To find the pressure at which the mean nearest-neighbour distance of MgZnAl4O8 (F-43m) comes to 1.925 Å within 0.003 Å, we ran PBE calculations in VASP 6.6.1. The possible settings were 0, 5, 10 and 20 GPa, and runs were restricted to these.

We started at 10 GPa, which gave 1.910 Å. Because pressure usually brings the atoms closer together and the last result was too low, the next setting followed directly: 0 GPa. Its run gave 1.939 Å. A linear estimate from the last two runs gave about 4.8 GPa. At 5 GPa, the nearest available setting, the result was 1.924 Å. This was within the tolerance, so the search ended after three runs.

The table below lists every run in the order it was carried out.

```
pressure (GPa),mean nearest-neighbour distance (Å)
10,1.910
0,1.939
5,1.924
```